Calculations with LDA, performed in VASP, are used to find the pressure at which Al6NiCu (P-6m2) has a lattice parameter c of 7.33 Å, allowing a deviation of 0.02 Å. Calculations are available only at the settings 0, 3, 6 and 12 GPa.

At 6 GPa, the first calculation yields 7.38 Å.

It is established that pressure usually shortens the lattice parameters. Since the value so far is too high, the search moved to 12 GPa, where the calculation gave 7.26 Å.

No available setting meets the tolerance. The settings 6 GPa and 12 GPa are neighbours, and the target of 7.33 Å lies between their results, but neither result is close enough. The closer of the two is 6 GPa, with 7.38 Å. A straight line between the two results reaches the target at about 8.5 GPa.